Task: among 11 crystals of space group P4/mmm that contain ruthenium, locate one whose maximum zone-centre phonon frequency without LO shift lies within 8 cm⁻¹ of 427 cm⁻¹. Each candidate gets its own r2SCAN calculation in the unnamed code.

Earlier calculations give the bulk modulus for each candidate, listed in the table below.

```
candidate  bulk modulus (GPa)
TaNb2Ru3               248.22
Al2NiRu                193.71
Al4Ni3Ru               187.65
Al2CuRu                173.44
Ta3AlRu2               202.24
Nb2CuRu                205.32
Ta3GaRu2               205.41
NiRuSi4                170.33
TiTaRu2                250.22
Ti2TaRu3               240.38
Ti2RuMo                203.52
```

The choice follows a trend from earlier results: in crystals of space group P4/mmm that contain ruthenium, the bulk modulus and maximum zone-centre phonon frequency without LO shift mostly move in opposite directions, so a higher bulk modulus points to a lower maximum zone-centre phonon frequency without LO shift.

Starting candidate TaNb2Ru3. Result: 214 cm⁻¹. We need a higher value and turn to Al2CuRu, with a lower bulk modulus of 173.44 GPa. It returns 421 cm⁻¹. This is the crystal we want, and the search ends.